Finding the biaxial strain in the (100) plane that gives NbW2Si3Ge3 (I4mm) a chosen volume per atom

Let me now determine at which biaxial strain in the (100) plane the volume per atom of NbW2Si3Ge3 (I4mm) equals 14.487 Å³ to within 0.030 Å³. I calculate it with r2SCAN, running VASP. Keep in mind that the only settings I am able to compute are -2, -1, 0, +1 and +2 %.

At 0 % I obtain 14.598 Å³. Since the value is too high and stretching a crystal usually gives it more volume, I shift to -1 %. The result there is 14.427 Å³. The search stops here without success. The results for -1 % and 0 % enclose 14.487 Å³, but both fall outside the tolerance. Of the two, -1 % comes closest with 14.427 Å³. A linear estimate between them gives about -0.6 %.